### Matching a wanted band gap within crystals that contain germanium

Candidates come from a set of 12 crystals that contain germanium, and HISS calculations in the unnamed code give the band gap of each in turn until one reaches 6.7 eV, within 0.2 eV. A relaxation with HSE06 precedes these calculations and supplies the crystal structures. The table below lists the known mean atomic mass for every candidate.

```
candidate   structure  mean atomic mass (u)
MgGeS3            R-3                  38.6
GeN2             Pa-3                  33.5
Ag2GeTeS2        Imm2                  80.0
MgGeO3            R-3                  29.0
K2Ge2Pb2O7        P-3                  57.7
BaSrGe2O6       Fm-3m                  46.6
Cu2HgGeS4       I-42m                  66.1
GeSe2           I-42d                  76.9
SrGeF6          Fm-3m                  34.3
Ga2GeTe         I-42d                  84.9
MgGeSe3           R-3                  66.8
Ca2Ge3O8         C2/m                  32.8
```

Among crystals that contain germanium, a higher mean atomic mass mostly goes with a smaller band gap, according to earlier results. The search uses this to choose among the candidates.

First, we calculate Ag2GeTeS2 and obtain 1.4 eV. Too low, so we turn to MgGeS3, whose mean atomic mass of 38.6 u is lower. It gives 2.2 eV. Since the value is too low, the next choice is Ca2Ge3O8, with a lower mean atomic mass of 32.8 u. The calculation returns 6.1 eV. This is too low, so the next candidate has a lower mean atomic mass: MgGeO3, at 29.0 u. It gives 7.2 eV. After four runs, the search stops without a crystal that meets the target of 6.7 eV. The trend in the results and the guiding rule point to mean atomic mass between 29.0 u and 32.8 u. No remaining candidate lies in that interval. MgGeO3 comes closest, with 7.2 eV.